Goal: find the share of Hf replaced by Ti at which the density of states near the Fermi level of HfN (rock salt) reaches 0.398 states/eV per atom, within 0.003 states/eV per atom. Calculations with r2SCAN in VASP 6.6.1 answer this. These calculations use structures previously relaxed with PBEsol. Runs are possible only at 0, 33.3, 66.7 and 100 %.

Run one is at 33.3 % and gives 0.359 states/eV per atom.
Too low. With one point the direction is unknown, so the next run is at 0 %, giving 0.284 states/eV per atom.
Reversing direction, the run at 66.7 % gives 0.390 states/eV per atom.
Moving further in the same direction, to 100 %, gives 0.398 states/eV per atom.
Target reached within the tolerance after four runs, so no further runs are needed.